This section describes a search for the strain along [001] under uniaxial stress that brings the transverse strain of K3W4O12 (Im-3m) to -0.32 %, within a tolerance of 0.03 %. All runs used PET-MAD-S 1.6 in UPET. Runs could be performed only at -2, -1, +1 and +2 %.

A first run at +1 % gives -0.17 %. At this point the value is too high. It is known that a crystal that is stretched in one direction usually shrinks across it. Following this, we chose +2 %, which gives -0.33 %. This is within the tolerance, so the search is complete.